This work finds, by GFN1-xTB calculations with tblite 0.8.0, the biaxial strain in its plane for which the mean nearest-neighbour distance of WSeS (single layer) equals 2.4529 Å to within 0.0010 Å. We considered exclusively the values -1.5, -0.75, 0, +0.75 and +1.5 %.

Starting from 0 %, the result is 2.4561 Å. Physical reasoning sets the next step: stretching a crystal usually moves its atoms apart. As the value is too high, the search continues at -0.75 % and obtains 2.4511 Å. The search ends without a match. Results for -0.75 % and 0 %, which are adjacent settings, bracket the target of 2.4529 Å, but both fall outside the tolerance. Of the two, -0.75 % comes closest at 2.4511 Å. Linear interpolation places the target near -0.48 %.